Of 13 crystals that contain gallium, one was sought with a shear modulus of 167 GPa, within 3 GPa. The shear modulus was calculated candidate by candidate, using HSE06 in the unnamed code. The table below records the volume per atom of the candidates, taken from earlier calculations.

| candidate | structure | volume per atom (Å³) |
|---|---|---|
| ZnGa2SiAs4 | I-42m | 22.3 |
| ZnGaCuS3 | Cm | 19.3 |
| GaB2SbAs2 | P3m1 | 18.0 |
| GaCdCuS3 | Cm | 21.0 |
| GaIn3Sb2P2 | R3m | 28.7 |
| V2Ga | I4/mmm | 13.6 |
| GdGaO3 | R3c | 11.3 |
| GaN | rock salt | 9.3 |
| GaRh5P | P4/mmm | 13.7 |
| AgGaS2 | P3m1 | 19.0 |
| HfZn3Ga3 | R-3m | 18.2 |
| AlGaAg2O4 | R-3m | 11.5 |
| Ga2CuAgTeSe3 | P1 | 25.0 |

Guide for the choice: in earlier results for crystals that contain gallium, those with a larger volume per atom mostly had a lower shear modulus.

1. The search began with Ga2CuAgTeSe3. Result: 24 GPa.
2. Since the value was too low, the next candidate needed a smaller volume per atom. GaN, at 9.3 Å³, was run and gave 165 GPa.

Its result lay within the tolerance, so this was the crystal looked for. The search ended after two runs.